# Finding the pressure that gives Si2SnC (Pmm2) a chosen mean nearest-neighbour distance

The task here is to find the pressure at which the mean nearest-neighbour distance of Si2SnC (Pmm2) comes to 2.197 Å, within 0.001 Å. We answer it by calculation with r2SCAN in VASP. For this question the available settings are 0, 1.5, 3 and 4.5 GPa, and the answer must be drawn from among them.

We begin at 3 GPa and obtain 2.189 Å.

It helps here to recall that pressure usually brings the atoms closer together. The value obtained so far is too low, so the next run uses 0 GPa, on the side this indicates, and yields 2.208 Å.

A straight line through the last two runs reaches the target at about 1.7 GPa. The nearest setting available is 1.5 GPa, which gives 2.197 Å.

That is within the tolerance, and the search stops here.